Which of the 9 crystals that contain calcium has a density of 6.069 g/cm³, within 0.100 g/cm³? To answer this, candidates were calculated one after another with r2SCAN in GPAW.

The following table gives the known mean atomic mass of each candidate.

| candidate | mean atomic mass (u) |
|---|---|
| Ca2SnPbO6 (P4/mmm) | 50 |
| CaZn2As2 (P-3m1) | 64 |
| CaTiO3 (P4mm) | 27 |
| K2CaC2O6 (R-3m) | 22 |
| CaC2 (C2/c) | 21 |
| CaCuP (P6_3/mmc) | 45 |
| CaPb2P2 (P-3m1) | 103 |
| CaMg2CdSe4 (Cm) | 65 |
| BaCa2AsP (P4mm) | 65 |

Among crystals that contain calcium, earlier results show that a higher mean atomic mass generally goes with a higher density. This trend guided the choice of candidates.

The search started with CaTiO3, yielding 3.840 g/cm³. Since the value was too low, CaMg2CdSe4 was calculated next, its mean atomic mass of 65 u being higher. The result was 3.687 g/cm³. Against expectation, CaMg2CdSe4 took the value further from the target. The mean atomic mass therefore does not determine the outcome on its own, and the search proceeded. To raise the value, a candidate with a higher mean atomic mass was selected. CaPb2P2, with 103 u, gave 6.116 g/cm³. As the value lies within the tolerance, this is the crystal sought, found after three runs.